This search covers 14 crystals of the Cu3Au type. The target is a Debye temperature of 324.9 K, within 7.0 K. PET-OMAD-S calculations in UPET 0.3.1 are run for one candidate at a time.

For each candidate, the volume per atom is already available from earlier calculations. These values are collected in the following table.

```
candidate,volume per atom (Å³)
CuAu3,15.63
Ag3Pb,19.31
CuPd3,13.81
AuPt3,15.46
Pd3Sn,15.67
NaZn3,16.75
LiGa3,15.86
Pt3Rh,14.61
ZnPt3,14.52
LuPt3,16.41
ZrPt3,15.94
Cu3Ir,12.07
LaY3,31.91
LaPb3,29.50
```

Earlier results indicate a rule for crystals of the Cu3Au type. Those with a larger volume per atom mostly show a lower Debye temperature. The search relies on this rule.

1. We start with LiGa3. The calculation gives 228.6 K.
2. Too low, so we move to a smaller volume per atom. The candidate is Cu3Ir, at 12.07 Å³. The calculation yields 323.5 K.

This matches the target of 324.9 K within the tolerance. It is the crystal that was sought.